**Finding the biaxial strain in the (110) plane that gives AlSb (zinc blende) a chosen minimum direct gap**

The minimum direct gap of AlSb (zinc blende) is to be brought to 1.91 eV, within 0.02 eV, by choosing the biaxial strain in the (110) plane. HSE06 calculations in VASP 6.6.1 are used. The calculations used structures relaxed beforehand with r2SCAN. The possible settings are -1.5, -0.75, 0, +0.75 and +1.5 %. Values between them were not calculated.

The search starts at -1.5 %. This gives 2.30 eV.

A result that is too high at an extreme setting leaves settings on one side only. The search therefore continued with 0 %. This run gave 2.24 eV.

The step went in the right direction but fell short. At +0.75 %, further along, the value is 2.09 eV.

The last two runs define a straight line. It meets the target at about +1.65 %. The next run is at +1.5 %, the nearest setting. The result is 1.92 eV.

This is close enough to the target. The search took four runs in all.

A full list of the runs follows. The table keeps the order in which they were made.

| strain (%) | minimum direct gap (eV) |
|---|---|
| -1.5 | 2.30 |
| 0 | 2.24 |
| 0.75 | 2.09 |
| 1.5 | 1.92 |